This section describes a search over 13 crystals with the rock-salt structure. The target is a minimum direct gap of 0.73 eV, with a tolerance of 0.10 eV, and each minimum direct gap is computed with LDA in FLEUR, one candidate at a time. We took the structures as relaxed with PBE and did not relax them again. Each candidate's mean atomic mass is already available and is shown in the table.

| candidate | mean atomic mass (u) |
|---|---|
| CaO | 28 |
| GaN | 42 |
| AlN | 20 |
| TlCl | 120 |
| MgO | 20 |
| BaO | 77 |
| NaCl | 29 |
| PbTe | 167 |
| SrO | 52 |
| KCl | 37 |
| RbCl | 60 |
| NaH | 12 |
| CaS | 36 |

In crystals with the rock-salt structure, as earlier results show, the minimum direct gap mostly decreases as the mean atomic mass becomes higher. This served as our guide in the search. The first candidate is RbCl, and its minimum direct gap comes out as 4.39 eV. Too high, so we move to a higher mean atomic mass. The candidate TlCl has 120 u and gives 2.30 eV. A straight-line estimate through the latest two results gives a mean atomic mass of about 165 u. Of the candidates not yet calculated, PbTe lies nearest, at 167 u, and yields 0.73 eV. That matches the target of 0.73 eV, and the search stops after three runs.